## Finding a crystal with a given effective hole mass among crystals of three elements

Suppose we want a crystal with an effective hole mass of 1.812 mₑ, give or take 0.020 mₑ, among 10 crystals of three elements. We calculate the effective hole mass of the candidates one by one with r2SCAN, using VASP 6.6.1. The structures themselves come from an earlier relaxation with PBE+D3(BJ), not from the method used for the properties.

Earlier calculations already give the minimum direct gap of each candidate, as listed in the following table.

```
candidate	structure	minimum direct gap (eV)
AgSbO2	P4mm	1.292
Mo4SeS7	Cm	1.527
HfSn2S6	C2/m	1.397
CdPbO2	P2_1/m	1.148
Hf3Se2S4	Cm	1.085
GeSn2Se6	P-31m	0.633
MoSeS	R3m	1.773
WTeS	C2/m	1.220
TaPF8	Cmmm	2.806
BiSeS	C2/m	1.195
```

For crystals of three elements, earlier results show that the minimum direct gap and the effective hole mass mostly rise together, so that a larger minimum direct gap goes with a larger effective hole mass. We used this trend to pick the next candidate.

Our first choice is MoSeS, with a calculated effective hole mass of 0.728 mₑ. That lies below the target, so we move to TaPF8, which has a larger minimum direct gap of 2.806 eV. The calculation gives 1.800 mₑ. This crystal fulfils the target of 1.812 mₑ. It is the one we were looking for, found after two runs.